# A beginner's guide to choosing among films that contain iron by density of states near the Fermi level

The task is to pick, from 14 films that contain iron, the one whose density of states near the Fermi level is 0.145 states/eV per atom within 0.020 states/eV per atom. We work through the candidates one by one, using r2SCAN in the unnamed plane-wave code. The following table collects the mean nearest-neighbour distance of each candidate from earlier calculations.

| candidate | crystal structure | film | mean nearest-neighbour distance (Å) |
|---|---|---|---|
| FeRu4(10-10) | – | 12 Å, Fe at the surface | 2.60 |
| ZrFe6Ge4(0001) | R-3m | 19.7 Å | 2.53 |
| Al3Fe4(001) | – | 10 Å, Al at the surface | 2.47 |
| Fe6Co5Ni(010) | Cmmm | 17.8 Å | 2.43 |
| Sr2Fe2Se2OF2(100) | I4/mmm | 8.0 Å | 2.30 |
| Zr3FeCo2B3C3(100) | – | 10 Å, Fe at the surface | 1.81 |
| Fe2Co3(0001) | – | 10 Å, Fe at the surface | 2.45 |
| Fe2Co3Ge(10-10) | P-3m1 | 6.9 Å | 2.39 |
| Fe2Co3Pt(100) | – | 8 Å, Pt at the surface | 2.43 |
| Fe3Co5Mo2(110) | – | 10 Å, Mo at the surface | 2.40 |
| Fe2Ag3(001) | – | 10 Å, Fe at the surface | 2.78 |
| Fe2CoNi3B6(010) | – | 9 Å, Co at the surface | 1.92 |
| Ti2FeCo(110) | – | 8 Å, Co at the surface | 2.46 |
| Ti2FeRu(110) | – | 8 Å, Ru at the surface | 2.53 |

A useful pattern from earlier results: among films that contain iron, a larger mean nearest-neighbour distance mostly comes with a higher density of states near the Fermi level. We will use this as a guide. Our first calculation is for Al3Fe4(001), with a result of 0.311 states/eV per atom. Too high. The next candidate should have a smaller mean nearest-neighbour distance, so we take Sr2Fe2Se2OF2(100), at 2.30 Å, and get 0.140 states/eV per atom. This crystal matches the target closely enough, and the search is complete.